The question is which biaxial strain in its plane brings the film height of Zr2Se3S (single layer) to 3.228 Å, with a tolerance of 0.010 Å. It is answered with MS2 calculations in GPAW. Only the following settings can be computed: -3, -1.5, 0, +1.5 and +3 %.

A first run at 0 % yields 3.180 Å. Too low so far. To find out which way to go, a second run is made at -1.5 %, with the result 3.229 Å.

This meets the target within the tolerance. The search ends after two runs. From interpolation between the calculated points, 3.228 Å corresponds to roughly -1.47 %.